Tuning the electron affinity of Li3PSe2S2 (P-42_1m) by thickness of a film with (100) faces

I look for the thickness of a film with (100) faces that gives Li3PSe2S2 (P-42_1m) an electron affinity of 3.358 eV, within 0.030 eV. Method: r2SCAN, run in the unnamed plane-wave code. Structural relaxation was done separately, with PBE. My choice is limited to 6.2, 9.2, 12.3 and 15.4 Å.

The first run, at 15.4 Å, gives 4.045 eV. Since the first run sat at an extreme setting and gave too high a value, only one direction is left to search. The next run used 9.2 Å. It gave 3.858 eV. The last step went the right way, only not far enough. At 6.2 Å the result is 3.375 eV. This result is within the tolerance, so no further runs are needed.